Below, 12 crystals of space group P4/mmm are examined one at a time until one has a bulk modulus within 8.0 GPa of 133.7 GPa. Each bulk modulus is calculated with PBEsol in VASP 6.6.1.

For each candidate, the mean nearest-neighbour distance from earlier calculations is as follows.

\begin{tabular}{lr}
\hline
candidate & mean nearest-neighbour distance (Å) \\
\hline
GaAlN2 & 2.07 \\
HfZn2Ge & 2.76 \\
Ti2RuMo & 2.66 \\
TiVN2 & 2.07 \\
Sr2HfTaO6 & 2.19 \\
La2BiSb & 3.25 \\
Ti2AlCu & 2.71 \\
TaVC2 & 2.15 \\
Ti2FeRe & 2.61 \\
ScAl2InN4 & 2.14 \\
HfMoCN & 2.18 \\
BaSr2Hf3O9 & 2.22 \\
\hline
\end{tabular}

We rely on a trend seen in earlier results for crystals of space group P4/mmm. Those with a larger mean nearest-neighbour distance mostly have a lower bulk modulus.

For the first candidate, GaAlN2, the bulk modulus comes out as 249.4 GPa. The value is too high, which points to a larger mean nearest-neighbour distance. The next choice, Ti2FeRe at 2.61 Å, yields 224.4 GPa. Since the result exceeds the target, the next choice is HfZn2Ge, whose mean nearest-neighbour distance of 2.76 Å is larger. It yields 117.3 GPa. Drawing a straight line through the last two results, we expect the target near a mean nearest-neighbour distance of 2.74 Å. Ti2AlCu, with 2.71 Å, is the nearest remaining candidate and gives 130.0 GPa. This crystal is the one the search was for. It took four runs to find it.